Selecting from crystals of three elements by volume per atom

The task is to find, among 11 crystals of three elements, a crystal whose volume per atom is 14.2 Å³, to within 0.8 Å³. Each candidate is calculated in turn with PBE+U in VASP.

For each candidate we already know the mean atomic mass, as the following table shows.

```
candidate  structure  mean atomic mass (u)
Eu2Zn3Ir    P6_3/mmc                   115
CaCdF4          Cmmm                    38
Eu3Ga7Cu4       C2/m                    86
V7TlO12         C2/m                    38
GdNi5As3        Cmcm                    75
Eu5Au2Sb      I4/mcm                   159
CaTa2O6        Fm-3m                    55
EuCu4P2     P4_2/mnm                    67
Eu3B2Se6        C2/c                    86
Eu2MgHg2      P4/mbm                   146
CoIr3O6         Cmmm                    73
```

In earlier results for crystals of three elements, the mean atomic mass and the volume per atom have mostly risen together, so that a higher mean atomic mass usually means a larger volume per atom. We follow this pattern when choosing the next candidate. The search starts with Eu3Ga7Cu4, which gives 19.4 Å³. This is too high, so a crystal with a lower mean atomic mass comes next: CaTa2O6, with 55 u. It gives 13.9 Å³. Since the result lies within the tolerance of the target, this is the crystal we were searching for.